At which biaxial strain in the (0001) plane does the strain normal to the plane of Te (P3_121) reach -0.325 %, within 0.060 %? Calculations with r2SCAN in GPAW answer this. Runs are available only at -1, -0.5, +0.5 and +1 %.

At -1 %, the first result is 0.542 %. So far the value was too high. The next setting, -0.5 %, lies on the side indicated by the fact that a crystal that is stretched in a plane usually gets thinner across it. Its result was 0.257 %. By a straight line through the two latest values, the target lies at about +0.52 %. At +0.5 %, the nearest setting, the result is -0.293 %. The target of -0.325 % is met within the tolerance, and the search is complete.